## The strain along [010] under uniaxial stress that gives ZnSiN2 (Pna2_1) a chosen volume per atom

The target is a volume per atom of 10.416 Å³ for ZnSiN2 (Pna2_1), with a tolerance of 0.010 Å³. The setting varied is the strain along [010] under uniaxial stress. Each run uses PET-OMAD-S in UPET 0.3.1. Runs were possible only at the settings -1.5, 0, +1.5 and +3 %.

Run one is at 0 %, with a result of 10.272 Å³. The result so far is too low. It is known that stretching a crystal usually gives it more volume. The next run therefore uses +1.5 %. It gives 10.346 Å³.

A linear estimate from the last two points puts the target near +2.9 %. We run at +3 %, the closest setting available. The result is 10.414 Å³. The result falls within the tolerance. In total, the search took three runs.